**A worked search: formation energy across crystals of space group P-3m1 that contain chlorine**

Here we search among crystals. There are 9 crystals of space group P-3m1 that contain chlorine to choose from. We want a formation energy of -1.43 eV/atom (within 0.02 eV/atom). Each calculation uses VASP with PBEsol and covers one candidate.

Each candidate's volume per atom is known from earlier calculations. The table lists them.

```
candidate   volume per atom (Å³)
Rb2ZnCoCl6                24.594
Rb3BrCl2                  36.648
Cs2BrCl                   43.755
Cs2ScAuCl6                28.483
Na3BrCl2                  23.221
Cs3As2Cl9                 29.621
Rb2ZnCuCl6                24.473
Ti2NCl                    12.495
K3BrCl2                   31.995
```

We can use a trend seen in crystals of space group P-3m1 that contain chlorine. Those with a larger volume per atom mostly have a lower formation energy.

1. We start with K3BrCl2. The result is -1.94 eV/atom.
2. Since the value is too low, a crystal with a smaller volume per atom is chosen next. This is Ti2NCl, with 12.495 Å³, and it gives -1.42 eV/atom.

We have found the crystal we were looking for. The search is over.